Minimum direct gap of SiGe (zinc blende) as a function of thickness of a hydrogen-capped film with (110) faces

At which thickness of a hydrogen-capped film with (110) faces does SiGe (zinc blende) attain a minimum direct gap of 1.794 eV, within a tolerance of 0.040 eV? Calculations with rSCAN in GPAW are used to answer this. The geometries were taken from an earlier relaxation carried out with PBEsol. Calculations are available only at the following settings: 5.9, 9.8, 13.7 and 17.6 Å.

An initial calculation at 9.8 Å yields 1.305 eV. The result lies below the target. To establish which way the value moves, a further run is made at 5.9 Å. It yields 1.769 eV. The deviation from 1.794 eV is within the tolerance. The search is therefore complete after two runs.